**Adjustment of pressure to reach the required mean nearest-neighbour distance of Ti8Mo4CN3 (P-3m1)**

This memo records a search for the pressure at which Ti8Mo4CN3 (P-3m1) has a mean nearest-neighbour distance of 2.2541 Å, within 0.0020 Å, using r2SCAN in the unnamed code. Only the settings 0, 4, 8, 12 and 16 GPa can be run.

Starting at 0 GPa, the calculation gives 2.2795 Å. Pressure usually brings the atoms closer together. With the value too high, this points to 8 GPa as the next setting. Result: 2.2548 Å. This satisfies the tolerance, so no further runs are needed. Total: two runs.